Selection of a crystal from films that contain vanadium by its density of states near the Fermi level

The aim is to find which of 10 films that contain vanadium has a density of states near the Fermi level of 0.56 states/eV per atom within 0.03 states/eV per atom. Calculations with PBE in GPAW treat the candidates one after the other. We list the mean nearest-neighbour distance of all candidates, taken from earlier calculations, in the table below.

```
candidate      crystal structure                     film  mean nearest-neighbour distance (Å)
NbVP2(010)                  Imm2                    8.2 Å                                2.416
VCoCu(100)                  I4mm                    7.5 Å                                2.385
NbVO4(100)                  Imm2                    6.0 Å                                1.845
TiVGe2(100)                 Immm                    5.3 Å                                2.593
VW2Si2Ge(110)                  –    9 Å, V at the surface                                2.575
VO2(100)                  rutile                    9.2 Å                                1.846
TaNbV3(110)                    –   8 Å, Nb at the surface                                2.537
V3Mn2(110)                     –  11 Å, Mn at the surface                                2.382
TaVO4(010)                  Cmmm                   10.1 Å                                1.972
V2CN(110)                 P4/mmm                    4.1 Å                                1.999
```

The choice follows a trend from earlier results: among films that contain vanadium, a larger mean nearest-neighbour distance mostly comes with a higher density of states near the Fermi level. The search begins with NbVP2(010), which yields 0.82 states/eV per atom. Since the result is too high, the next candidate has a smaller mean nearest-neighbour distance. V3Mn2(110) (2.382 Å) gives 0.95 states/eV per atom. The result for V3Mn2(110) moves away from the target, against the rule of thumb, so the mean nearest-neighbour distance is not all that counts. We continue the search. A smaller mean nearest-neighbour distance should lower the result, so we calculate TaVO4(010), with 1.972 Å, and find 0.55 states/eV per atom. The value matches the target of 0.56 states/eV per atom within the tolerance, so this crystal ends the search after three runs.